# Search for the biaxial strain in the (010) plane that gives WMo3Se8 (Imm2) the wanted minimum direct gap

For WMo3Se8 (Imm2), the biaxial strain in the (010) plane was sought at which the calculated minimum direct gap equals 1.203 eV within 0.009 eV. All runs used GFN1-xTB in tblite 0.8.0. Structural relaxation had been carried out separately with PBE+D3(BJ), prior to the calculations reported here. At -0.8, 0, +0.8 and +1.6 %, and at no other setting, runs could be performed.

At 0 %, the initial value is 1.375 eV.

To see which way to move from a value that is too high, the setting is changed to +1.6 %, where the result is 1.197 eV.

This lies within the tolerance, so the search ends here.